The pressure at which the mean nearest-neighbour distance of CuAgCl2 (R3m) equals 2.406 Å, to within 0.005 Å, is found by calculations in tblite with GFN1-xTB. Runs can be carried out at 0, 1.5, 3 and 6 GPa and at no other setting.

First run: 3 GPa, result 2.381 Å. With the value too low, the next setting is chosen on the side indicated by physics: pressure usually brings the atoms closer together. This gives 0 GPa, with the result 2.429 Å.

Fitting a straight line to the last two runs gives roughly 1.4 GPa. The closest setting is 1.5 GPa, where the value is 2.405 Å. The result lies within the tolerance, and the search stops here, after three runs.